Target: a formation energy of -0.36 eV/atom, within 0.08 eV/atom. Candidates: 12 crystals that contain lanthanum. Method: PBEsol in VASP, one crystal per run.

The mean nearest-neighbour distances of the candidates, known from earlier calculations, are as follows:

| candidate | structure | mean nearest-neighbour distance (Å) |
|---|---|---|
| LaCoSi2 | Cmcm | 2.486 |
| La4B2N2O3 | Cm | 1.932 |
| CsLaSi2O6 | P4/mmm | 2.021 |
| CaLaPO | R-3m | 2.478 |
| La2TiAlSe6 | P4/mmm | 2.635 |
| Ca2LaNbO6 | Fm-3m | 2.207 |
| La6AlInN2 | Fm-3m | 2.732 |
| KLaHfTiO6 | F-43m | 2.127 |
| LaTl3 | Cu3Au type | 3.389 |
| LaAl3O6 | P3m1 | 1.914 |
| La3InO | Pm-3m | 2.712 |
| LaSn2O6 | I-42m | 2.088 |

We rely on a trend seen earlier for crystals that contain lanthanum: where the mean nearest-neighbour distance is larger, the formation energy is mostly higher as well. This helps decide which candidate comes next.

1. The first candidate is La3InO, and its formation energy comes out at -1.50 eV/atom.
2. That is below the target, so the next candidate should have a larger mean nearest-neighbour distance: LaTl3, whose mean nearest-neighbour distance is 3.389 Å. It gives -0.40 eV/atom.

This crystal falls within the tolerance of the target, so the search ends with it.